The task was to set the biaxial strain in the (100) plane so that Pt4Si3Ge (Pm) had an in-plane stress of 3.001 GPa, within 0.600 GPa. Calculations with PBE in VASP answered it. The answer had to come from runs at -2.4, -1.2, +1.2 and +2.4 %. Those were the only settings allowed.

At +2.4 %, the first run gave 5.399 GPa.

We had a value that was too high. The physics was clear: more stretching needs more tensile stress. So -1.2 % came next. Its result was -2.916 GPa.

Fitting a straight line to the last two points gave about +1.4 %. At +1.2 %, the nearest available setting, the value was 2.879 GPa.

The result was close enough to the target of 3.001 GPa. The search ended after three runs.